# Looking among crystals that contain titanium for a given density

We want to find, among 9 crystals that contain titanium, a crystal whose density is 9.2 g/cm³, allowing 0.2 g/cm³. The density is calculated for one candidate after another with PBEsol+D4 in GPAW. For every candidate we already have the mean atomic mass, and the table gives it.

```
candidate	structure	mean atomic mass (u)
Ti3Nb	Cu3Au type	59
TiAu	CsCl type	122
Ti3Pt	Pm-3n	85
Ti3Si	Fm-3m	43
TiRh3	Cu3Au type	89
ZrTiN2	P4/mmm	42
TiO	WC type	32
TiB2	P6/mmm	23
TiAl3	Pmm2	32
```

Among crystals that contain titanium, a higher mean atomic mass has mostly gone with a higher density in earlier results. We use this to decide which candidate to try. For Ti3Nb, the first candidate, the density is 5.9 g/cm³. Since the value is too low, we pick a candidate with a higher mean atomic mass. That is TiRh3, at 89 u, which yields 10.9 g/cm³. A straight line through the last two results puts the target at a mean atomic mass of about 79 u. Of the remaining candidates, Ti3Pt comes nearest (85 u), and it gives 9.2 g/cm³. The search is complete after three runs, since this crystal meets the requirement.